This section determines the biaxial strain in the (001) plane at which the mean nearest-neighbour distance of Cu2ZnSnSe4 (I-4) reaches 2.4278 Å, within 0.0007 Å. The answer is obtained from PBEsol calculations in the unnamed plane-wave code. The available runs are restricted to the settings -0.75, 0, +0.75 and +1.5 %.

The first run, at 0 %, gives 2.4184 Å. It is known that stretching a crystal usually moves its atoms apart. With the present value too low, the appropriate next setting is +0.75 %, and it gives 2.4229 Å. A linear estimate from the last two runs places the target near +1.57 %. The closest setting available, +1.5 %, yields 2.4276 Å. The value is within the tolerance of the target, so the search stops here, after three runs in total.